**Matching a required volume per atom within crystals that contain indium**

Of 14 crystals that contain indium, which reaches a volume per atom of 13.80 Å³, within 0.70 Å³? Calculations with SevenNet-0 in SevenNet answer this, one candidate at a time.

The following table gives the known mean atomic mass of each candidate.

| candidate | mean atomic mass (u) |
|---|---|
| ScInSiGeO7 (P1) | 34 |
| InNiCuSb (Pm) | 90 |
| AlInO3 (Imma) | 38 |
| AlInSbAs (R3m) | 85 |
| Al2In2BP5 (Cm) | 45 |
| In3BiAsP (Imm2) | 110 |
| In7Sb2P5 (R3m) | 86 |
| Ga2InN3 (Cm) | 49 |
| GaInAs2 (P-4m2) | 84 |
| ScInN2 (P4/nmm) | 47 |
| Ca3In2As4 (Pnnm) | 72 |
| AlIn2N3 (P6_3mc) | 50 |
| Nb3In (Pm-3n) | 98 |
| AlGaInSb3 (P1) | 96 |

The choice is guided by earlier results for crystals that contain indium: a higher mean atomic mass usually comes with a larger volume per atom. First candidate: In7Sb2P5. Its volume per atom comes out as 29.10 Å³. This is too high, so the next candidate has a lower mean atomic mass: AlInO3, with 38 u. It gives 10.33 Å³. Following a linear estimate, the target should lie at a mean atomic mass of about 47 u. No remaining crystal is closer to this than ScInN2, at 47 u. Its result is 12.22 Å³. The last two results, joined by a straight line, suggest a mean atomic mass of about 55 u. The nearest candidate still available is AlIn2N3 at 50 u. It gives 14.19 Å³. This meets the target within the tolerance, so the search ends here with this crystal.